### Searching crystals of space group P2_1/m that contain oxygen for a target band gap on the k-point mesh

Using PBE+U in VASP 6.6.1, the band gap on the k-point mesh was computed candidate by candidate to find, among 12 crystals of space group P2_1/m that contain oxygen, one at 0.5 eV within 0.1 eV. Zero stands for any gap under 0.1 eV. The volume per atom of each candidate, known from earlier calculations, is listed below.

```
candidate,volume per atom (Å³)
Cs2VTlO4,24.22
Rb2VTlO4,21.59
BaV3O8,14.23
CrTlO2F2,16.60
Ni2P3O10,11.72
V3InO7,12.29
Li2Cr3O7,10.71
V3AuO8,13.05
LiVSiO5,11.82
Li2Ti2VO7,11.12
CrMoO3F2,13.87
Li2Ti2MnO7,10.91
```

Previous results on crystals of space group P2_1/m that contain oxygen showed the volume per atom and the band gap on the k-point mesh mostly rising together, those with a larger volume per atom having a larger band gap on the k-point mesh. This guided the search.

The first candidate was Li2Ti2VO7, with a calculated band gap on the k-point mesh of 1.9 eV.

Since the value exceeded the target, the next candidate was chosen with a smaller volume per atom. The calculation for Li2Cr3O7 (10.71 Å³) yielded 0.5 eV.

The result met the target of 0.5 eV within the tolerance, and this crystal was taken as the one sought.